## Finding a crystal with a chosen maximum atomic spin moment among films that contain iron

The aim is to find, among 10 films that contain iron, one whose maximum atomic spin moment comes to 2.2 μB, within 0.1 μB. I ran PBEsol in VASP for one candidate at a time. Each candidate's density of states near the Fermi level is known from earlier calculations and is given in the following table.

| candidate | crystal structure | film | DOS within 0.2 eV of the Fermi level (states/eV per atom) |
|---|---|---|---|
| Be2Fe(10-10) | P6_3/mmc | 3.6 Å | 0.55 |
| Fe4Ni(010) | Fmmm | 3.9 Å | 1.21 |
| Al5FeCu4(010) | C2/m | 6.0 Å | 0.54 |
| FeCo2Ni(100) | I-4m2 | 5.2 Å | 1.12 |
| HfFeCo2(110) | – | 9 Å, Fe at the surface | 0.91 |
| Fe2Co(010) | Fmmm | 6.0 Å | 0.90 |
| TiFeSb(110) | half-Heusler | 8.3 Å | 0.82 |
| AlFe3(111) | Cu3Au type | 4.2 Å | 1.15 |
| MnFe5(100) | P2/m | 4.8 Å | 1.04 |
| Fe3Sn(0001) | – | 8 Å, Sn at the surface | 0.75 |

I chose candidates using a trend from earlier results for films that contain iron. Within this group, a higher density of states near the Fermi level is mostly accompanied by a larger maximum atomic spin moment.

I calculated Al5FeCu4(010) first. The result was 2.0 μB. Since the result was too low, the next candidate needed a higher density of states near the Fermi level. I chose Fe3Sn(0001), with 0.75 states/eV per atom, and got 2.4 μB. The result was above the target, so the next run was Be2Fe(10-10), with its lower density of states near the Fermi level of 0.55 states/eV per atom. It gave 2.2 μB. Since this result is within the tolerance, I stopped here. This is the crystal the search was for.